Selecting among crystals that contain strontium by formation energy

To find a crystal with a formation energy of -3.297 eV/atom within 0.100 eV/atom among 11 crystals that contain strontium, candidates are calculated one after another with r2SCAN in the unnamed plane-wave code. The following table collects the mean nearest-neighbour distance of each candidate from earlier calculations.

| candidate | structure | mean nearest-neighbour distance (Å) |
|---|---|---|
| BaSr4Ta2Nb2O15 | P3m1 | 2.06 |
| Sr2NiCuAs2 | P-6m2 | 2.67 |
| SrHfAl2O6 | Imm2 | 1.95 |
| Ba2SrHf3O9 | Cmmm | 2.24 |
| SrTi2PbO6 | I-42m | 2.11 |
| SrAl2Ga2 | P-3m1 | 2.71 |
| Sr2MgWO6 | I4/m | 2.07 |
| SrNb2C2 | P2/m | 2.22 |
| Sr2Ca2Bi2O | Imm2 | 2.80 |
| SrZnCuGe2 | I-4m2 | 2.68 |
| SrRu2As2 | I4/mmm | 2.61 |

The choice is guided by earlier results for crystals that contain strontium: in these, a larger mean nearest-neighbour distance mostly comes with a higher formation energy.

For SrZnCuGe2, the first candidate, the result is -0.427 eV/atom.

Since the result exceeds the target, the next choice is BaSr4Ta2Nb2O15, whose mean nearest-neighbour distance of 2.06 Å is smaller. It yields -3.269 eV/atom.

The search therefore ends here, with this crystal as the one sought.